The formation energy of Cd3Se2S (R3) is to be brought to −0.5758 eV/atom, within 0.0060 eV/atom, by adjusting the share of Cd replaced by Zn. Each setting is calculated with PBEsol using VASP. Calculations are available only at the following settings: 0, 16.7, 66.7, 83.3 and 100 %.

The search begins at 100 %, which gives −0.7038 eV/atom. The first run was made at a setting at one end of the range, and its value was too low, so only settings on one side remain. The next run therefore uses 83.3 %, which gives −0.6688 eV/atom. On a straight line through the two latest runs, the target falls at about 39 %. At 16.7 %, the nearest setting, the value is −0.5951 eV/atom.

The last step went the right way but not far enough, so the next run is at 0 %. It gives −0.5748 eV/atom. As this falls within the tolerance, the search is complete. Between the runs, interpolation puts exactly −0.5758 eV/atom at about 0.8 %.